Of 9 crystals that contain aluminium, one is sought whose formation energy comes to −1.29 eV/atom, within 0.04 eV/atom. Each candidate is calculated in turn with r2SCAN in VASP.

The table gives the volume per atom of the candidates, known from earlier calculations.

| candidate | structure | volume per atom (Å³) |
|---|---|---|
| AlMo | Cmme | 15.5 |
| LuAl3 | P6_3/mmc | 18.4 |
| AlW | Cmmm | 15.2 |
| AlInSbP | Pmm2 | 27.2 |
| Al3Co4SiGe4 | I-42m | 14.3 |
| ScAl2In3N6 | P2/m | 11.1 |
| AlGa2N3 | Imm2 | 11.1 |
| Al5Ga3N8 | Pm | 10.8 |
| Na3Al3Ga2N6 | P-6 | 12.1 |

For crystals that contain aluminium, earlier results link a larger volume per atom to a higher formation energy in most cases. The choice of the next candidate follows this trend.

The first candidate is AlMo, with a formation energy of −0.02 eV/atom.

The value is too high. With a smaller volume per atom of 10.8 Å³, Al5Ga3N8 is next and gives −1.31 eV/atom.

This is the crystal that was looked for, and the search stops here.